The question addressed here is at which biaxial strain in the (001) plane the volume per atom of InAlSb2 (P-4m2) reaches 32.44 Å³, within 0.03 Å³, and it is answered by MACE-MPA-0 calculations in MACE. Calculations are available only at -2.25, -1.5, -0.75 and 0 %, so the answer can be given only in terms of these settings.

Starting at 0 %, the first run returns 32.82 Å³. The present value is too high. Given that stretching a crystal usually gives it more volume, the appropriate step is towards -1.5 %, and the run at that setting returned 32.42 Å³. This falls within the tolerance around the target of 32.44 Å³, so the search closes after two runs.